The task: among 9 crystals of space group I4/mmm, find one with a linear thermal expansion coefficient at 300 K of 10.8 ×10⁻⁶/K, give or take 0.6 ×10⁻⁶/K. Each candidate is calculated separately with PET-OMAD-S, using UPET. Earlier calculations give the Debye temperature for each candidate, as listed here.

```
candidate	elastic Debye temperature (K)
KRh2P2	324.99
LuCu2Si2	365.49
Hf2Cu	240.18
TaW2	296.94
CuAuSn	204.52
InAu2	103.15
LaOs2Si2	337.82
ZrFe2Si2	504.02
TaMo2	337.96
```

Among crystals of space group I4/mmm, a higher Debye temperature has mostly gone with a smaller linear thermal expansion coefficient at 300 K in earlier results, which tells us where to look.

As a first try we take CuAuSn. The calculated linear thermal expansion coefficient at 300 K is 19.5 ×10⁻⁶/K. Too high a result points to a higher Debye temperature, and LuCu2Si2, at 365.49 K, is calculated next, yielding 9.9 ×10⁻⁶/K. A straight line through the last two results puts the target at a Debye temperature of about 350.40 K. Of the remaining candidates, TaMo2 comes nearest (337.96 K), and it gives 5.3 ×10⁻⁶/K. Contrary to what we expected, TaMo2 is further from the target. Clearly, more than the Debye temperature matters. Being below the target, the result points to a lower Debye temperature. For Hf2Cu (Debye temperature 240.18 K), the calculation gave 10.7 ×10⁻⁶/K. So this crystal is the one we were looking for.